From a set of 8 crystals of space group R-3m that contain carbon, a crystal with an effective hole mass of 0.75 mₑ, allowing a deviation of 0.02 mₑ, is to be found. Each candidate is calculated individually in VASP at the r2SCAN level.

The following table lists the minimum direct gap of every candidate, as known from earlier calculations.

```
candidate  minimum direct gap (eV)
SrAs2C                         1.0
SrP2C                          1.2
Al2CO                          1.2
LuAl2CNO                       1.6
YAl2CNO                        1.4
CaP2C                          1.0
CaCN2                          4.8
ScAl2CNO                       0.9
```

Among crystals of space group R-3m that contain carbon, earlier results show that the effective hole mass is mostly larger where the minimum direct gap is larger. The candidates are chosen with this in mind.

The calculation of SrP2C is carried out first and gives 0.30 mₑ.

This result is below the target, so a crystal with a larger minimum direct gap is taken next: CaCN2, whose minimum direct gap is 4.8 eV. It gives 0.87 mₑ.

The last result exceeds the target. A candidate with a smaller minimum direct gap is therefore calculated: LuAl2CNO (1.6 eV), which yields 0.44 mₑ.

The search was ended at this stage. According to the guiding rule and the values computed so far, a minimum direct gap between 1.6 eV and 4.8 eV would be required. None of the untried candidates has a minimum direct gap in that range. The closest value, 0.87 mₑ, was obtained for CaCN2.